**Screening crystals that contain zinc by band gap**

We looked for a crystal among 12 crystals that contain zinc whose band gap is 4.067 eV, within 0.100 eV, calculating one candidate at a time using PBEsol+D3(BJ) in Quantum ESPRESSO 7.5. The crystal structures were relaxed beforehand with PBEsol, a different method from the one used for the values here. The candidates are listed below together with their mean atomic mass, which was already available.

| candidate | structure | mean atomic mass (u) |
|---|---|---|
| Mg3ZnSi2O8 | P-3m1 | 23 |
| Zn4TeSe3 | Pmm2 | 78 |
| Zn3SeS2 | P3m1 | 57 |
| Zn2SeS | P3m1 | 60 |
| Mg3ZnSe4 | C2/m | 57 |
| ZnCd3Se2S2 | Cmm2 | 78 |
| Mg2Zn3O5 | R3m | 32 |
| Mg3ZnS4 | C2/m | 33 |
| ZnCd2S3 | Imm2 | 64 |
| ZnCdO2 | P3m1 | 52 |
| MgZn2O3 | I4/mmm | 34 |
| Mg3ZnO4 | C2/m | 25 |

Earlier data on crystals that contain zinc point the way here. Those with a higher mean atomic mass mostly show a smaller band gap.

Starting with ZnCd2S3, the calculated band gap is 1.197 eV. Below the target, so the search turns to a lower mean atomic mass. For Mg3ZnSi2O8, with a mean atomic mass of 23 u, the result is 4.030 eV. This crystal is the one we were looking for, so the search stops here.